Our goal is a band gap of 1.21 eV, within 0.09 eV, among 11 crystals of space group R3m. We compute the band gap of one candidate after another with WC in FLEUR. The calculations start from crystal structures that PBEsol has already relaxed.

Below we list the mean atomic mass of the candidates, known beforehand.

```
candidate   mean atomic mass (u)
CsGeCl3                     62.4
SrMgSO                      40.0
InAlSb2                     96.3
SrAg4BiAs                  114.7
GaInSbAs                    95.3
Ga2Cd4AgIr                 111.1
CaMgSO                      28.1
MgTiO3                      24.0
BaMgSO                      52.4
ZnBeTeSe                    70.2
TaNbCN                      75.0
```

Earlier results on crystals of space group R3m point to a trend: where the mean atomic mass is higher, the band gap is mostly smaller. This trend guides the choice.

We begin the search with CaMgSO and obtain 2.13 eV.

Too high. A higher mean atomic mass should help, so we try BaMgSO (52.4 u) and get 2.53 eV.

BaMgSO goes the wrong way. The rule of thumb fails here, and other factors besides the mean atomic mass matter. We need a lower value, so we choose GaInSbAs, with a higher mean atomic mass of 95.3 u. Its result is 0.00 eV.

A linear estimate from the last two results points to a mean atomic mass of about 74.8 u. We take TaNbCN, at 75.0 u the closest remaining candidate, and obtain 0.00 eV.

The value is too low. Next comes CsGeCl3, whose mean atomic mass of 62.4 u is lower, and it gives 1.23 eV.

This crystal meets the requirement, and we end the search.